The question is which of 13 crystals of space group P2 has a density of 2.749 g/cm³, within 0.200 g/cm³. To answer it, the density is calculated with CHGNet 0.3.0 in the chgnet package, one candidate after the other.

Each candidate is listed here with its mean atomic mass, which needs no new calculation.

```
candidate  mean atomic mass (u)
ZrSiGeO6                  31.99
MgCdW2O8                  52.70
MgZnTe2O8                 39.41
Hf2TiMoO8                 52.40
MgZnW2O8                  48.78
GaCuW2O8                  52.41
Hf2TiNbO8                 52.15
MgCuW2O8                  48.63
HfSiGeO6                  41.69
SiGe3O8                   31.16
WSn3O8                    55.66
MgHgW2O8                  60.05
SiCO4                     17.35
```

The choice here is guided by earlier results for crystals of space group P2: a higher mean atomic mass mostly comes with a higher density.

First in line is MgHgW2O8, with a calculated value of 7.811 g/cm³. Too high. A lower mean atomic mass should help, so SiGe3O8 (31.16 u) comes next and yields 5.686 g/cm³. Since the value is too high, we turn to SiCO4, with a lower mean atomic mass of 17.35 u. The result is 2.883 g/cm³. With this result, the search has found its crystal after three runs.